Biaxial strain in the (001) plane as a control parameter for the Fermi velocity of ZnSe (rock salt)

For ZnSe (rock salt), the biaxial strain in the (001) plane is sought at which the Fermi velocity comes to 4.26 ×10⁵ m/s, with a tolerance of 0.01 ×10⁵ m/s. Each run is a TPSS calculation in VASP 6.6.1. Calculations are available only at 0, +1, +2 and +3 %.

The first run, at 0 %, gives 4.47 ×10⁵ m/s. A value that is too high at the extreme setting of the range leaves only one direction open. The search continued with +2 % and obtained 4.32 ×10⁵ m/s. A straight line through the last two runs reaches the target at about +2.8 %. The nearest available setting is +3 %, which gives 4.25 ×10⁵ m/s. The value falls within the tolerance, which ends the search after three runs.